Target: transverse speed of sound of 2.9 km/s, tolerance 0.1 km/s. Candidates: 9 crystals that contain nitrogen. Method: SevenNet-0. Program: SevenNet. Calculations are made one candidate at a time.

The following table gives the mean atomic mass of every candidate, which is available in advance.

```
candidate          mean atomic mass (u)
Ge2N2O (Cmc2_1)                      38
Zr3MoN4 (P-6m2)                      53
WN (NiAs type)                       99
Y3Al3In2N8 (Cm)                      43
AlBPN (P3m1)                         21
TiCrN2 (P4/mmm)                      32
Mg4SiGeSn2N8 (P1)                    34
AlGaInN3 (Cm)                        42
Al2PN (R3m)                          25
```

For crystals that contain nitrogen, earlier results indicate that mean atomic mass and transverse speed of sound mostly move in opposite directions: a higher mean atomic mass goes with a lower transverse speed of sound. This relation is used to select candidates.

1. The search begins with Al2PN, which gives 3.6 km/s.
2. Since the value exceeds the target, the search moves to a higher mean atomic mass. Zr3MoN4, at 53 u, gives 3.2 km/s.
3. The value is too high. WN, with its higher mean atomic mass of 99 u, is calculated next and yields 2.9 km/s.

This crystal meets the criterion, which concludes the search.